Our goal: tune the biaxial strain in the (001) plane until the band gap of Na2AlInSi4O12 (C2) comes to 4.30 eV, to within 0.01 eV. Each run is a PBE calculation done in VASP. Keep in mind that runs are possible only at -1.2, 0, +1.2 and +2.4 %, and at no other setting.

Starting at 0 %, we get 4.21 eV. That is too low, and from one run we can't tell which way to go. So we try +1.2 % as well, which gives 4.12 eV. If we draw a straight line through the last two points, it hits the target near -1.2 %. So we run at -1.2 %, the closest available setting, and get 4.30 eV. That is within the tolerance, and the search stops after three runs.